For Zr2HfN3 (P2/m), the question is which biaxial strain in the (001) plane yields a volume per atom of 12.08 Å³ within 0.02 Å³. Calculations with r2SCAN, carried out in the unnamed plane-wave code, provide the answer. It should be kept in mind that the calculations were restricted to -1.5, -0.75, 0, +0.75 and +1.5 %.

We begin at 0 %, where the calculation yields 11.91 Å³. The current value is too low, and the physics offers a clear guide here: stretching a crystal usually gives it more volume. Following this, the search turns to +1.5 %, where the value is 12.12 Å³. With the target between the values at 0 % and +1.5 %, a run at the intermediate setting +0.75 % follows. It yields 12.01 Å³. Between the adjacent settings +0.75 % and +1.5 %, the results enclose the target of 12.08 Å³, but each lies outside the tolerance, so no setting qualifies. The closest result, 12.12 Å³, comes from +1.5 %. A linear estimate puts the crossing at about +1.23 %.